Calculations with PET-MAD-S 1.6 in UPET were run to find the biaxial strain in the (10-10) plane that brought the volume per atom of Si4SnC5 (R3m) to 11.70 Å³ within 0.03 Å³. Runs were restricted to -1.5, -0.75, 0, +0.75 and +1.5 %.

At 0 %, the initial run yielded 11.48 Å³.

The last result was too low. The next setting, +0.75 %, was chosen on the side indicated by the fact that stretching a crystal usually gives it more volume. It gave 11.61 Å³.

A straight-line estimate through the last two results gave roughly +1.27 %. Rounded to the nearest available setting, +1.5 %, this yielded 11.75 Å³.

The search was closed with no setting inside the tolerance. Results for +0.75 % and +1.5 %, which were neighbours in the available set, lay on either side of 11.70 Å³. +1.5 % gave the closer value, 11.75 Å³. A straight-line fit between them reached the target at approximately +1.23 %.